**Which biaxial strain in its plane puts the minimum direct gap of WMoTe2S2 (single layer) where we want it**

To find the biaxial strain in its plane that brings the minimum direct gap of WMoTe2S2 (single layer) to 1.263 eV (within 0.020 eV), I ran a series of r2SCAN calculations with VASP 6.6.1. You can't pick an arbitrary value here. Runs are possible only at 0, +1, +2 and +3 %.

Starting at 0 %, the run gives 1.382 eV.

Too high on the first try, and that try was already at one end of the range. So the remaining candidates all lie on one side, and the next run uses +1 %, giving 1.262 eV. That meets the target within the tolerance, and the search ends here.